For Si3Sn (R3m), I searched for the thickness of a hydrogen-capped film with (11-20) faces that sets its minimum direct gap to 0.92 eV, within 0.03 eV, using PBE in GPAW 26.7.0. Only the following settings could be computed: 6.1, 8.1, 10.2 and 12.2 Å.

At 6.1 Å, the result is 1.47 eV.
At the edge of the available range, the first setting gives a value above the target. The search is thus restricted to one side. Setting 8.1 Å is tried next and yields 1.18 eV.
I moved the right way but fell short, so next came 12.2 Å, which gives 0.91 eV.
This falls within the tolerance, and I stopped there.